The task was to find which of 12 films that contain potassium had an ionisation energy of 7.1 eV, within 0.3 eV. The ionisation energy was calculated with HSE06@PBE in GPAW for one candidate at a time. The crystal structures had been relaxed beforehand with PBEsol.

For each candidate, the band gap was available from previous calculations. These values are listed here.

```
candidate           crystal structure                     film  band gap (eV)
K2PtC2(11-20)                       –   10 Å, K at the surface            1.5
KBrF6(11-20)                      R-3                    3.8 Å            5.1
K2Na3Cl5(001)                       –   14 Å, K at the surface            5.9
KAlTe2(101)                    I4/mcm                    8.0 Å            2.7
RbK5Cl6(010)                     C2/m                    6.7 Å            5.4
K2GeF6(10-10)                   P-3m1                    9.7 Å            8.3
RbK2Cl3(110)                   I4/mmm                   12.7 Å            6.2
K3Ag2Bi5S10(11-20)                  –  10 Å, Ag at the surface            1.4
RbKPtC2(11-20)                      –  10 Å, Rb at the surface            1.6
KSr2AsI2(11-20)                 P-6m2                    4.5 Å            1.8
KNa3O2(111)                         –   13 Å, K at the surface            1.8
K2MgH2F2(001)                  I4/mmm                   13.3 Å            4.4
```

For films that contain potassium, earlier results had shown that the band gap and the ionisation energy mostly rose together, with a larger band gap giving a higher ionisation energy. We relied on this when choosing.

1. First, KNa3O2(111) was calculated, giving an ionisation energy of 2.9 eV.
2. The result was below the target, and we moved to a larger band gap with RbK2Cl3(110) (6.2 eV), which gave 7.2 eV.

That result matched 7.1 eV within the tolerance, so the search stopped after two runs.